We run VASP with r2SCAN+rVV10 at several values of the pressure until the minimum direct gap of Si11Ge3 (Imm2) lies within 0.01 eV of 0.56 eV. The setup permits runs at 0, 1.5, 3 and 6 GPa. No intermediate or further settings enter the calculation.

We start at 0 GPa and obtain 0.63 eV. With the first setting at the edge of the range and its value too high, the search has only one direction to go. It proceeds to 1.5 GPa, which gives 0.60 eV. From a linear estimate through the last two points, the target lies at about 3.5 GPa. At the nearest setting, 3 GPa, we find 0.58 eV. The last step goes the right way but not far enough, so we continue to 6 GPa. It gives 0.53 eV. Neither 3 GPa nor 6 GPa gives a result within the tolerance, although the target of 0.56 eV lies between them and no setting exists in between. The closer of the two is 3 GPa with 0.58 eV. Drawing a straight line between both results, we estimate 4.2 GPa.

The table below lists all runs described above, in the order in which we make them.

```json
[
  {"pressure (GPa)": 0, "minimum direct gap (eV)": 0.63},
  {"pressure (GPa)": 1.5, "minimum direct gap (eV)": 0.60},
  {"pressure (GPa)": 3, "minimum direct gap (eV)": 0.58},
  {"pressure (GPa)": 6, "minimum direct gap (eV)": 0.53}
]
```